One of 8 crystals of space group P3_121 is to be found whose lattice parameter a is 4.456 Å, to within 0.030 Å. MACE-MPA-0+D3(BJ) calculations in MACE 0.3.16 treat one candidate at a time. Each candidate's mean atomic mass, known in advance, is given below.

| candidate | mean atomic mass (u) |
|---|---|
| B2S3 | 23.56 |
| GeO2 | 34.88 |
| GaPO4 | 27.45 |
| CO2 | 14.67 |
| SiO2 | 20.03 |
| AlPO4 | 20.33 |
| AlNO4 | 17.50 |
| B2O3 | 13.92 |

Guide: among crystals of space group P3_121, earlier results link a higher mean atomic mass with a larger lattice parameter a in most cases. For SiO2, the first candidate, the lattice parameter a is 4.917 Å. Since the value is too high, the next candidate has a lower mean atomic mass: B2O3, with 13.92 u. Result: 4.379 Å. By a straight line through the last two points, the target lies near a mean atomic mass of 14.79 u. CO2, with 14.67 u, comes closest and gives 4.051 Å. CO2 does not follow the guide, as its result moved away from the target. So more than mean atomic mass matters, and the search continues. To raise the result, the next crystal has a higher mean atomic mass: AlNO4, 17.50 u, giving 4.461 Å. With this result the target 4.456 Å is met, and this crystal is the answer.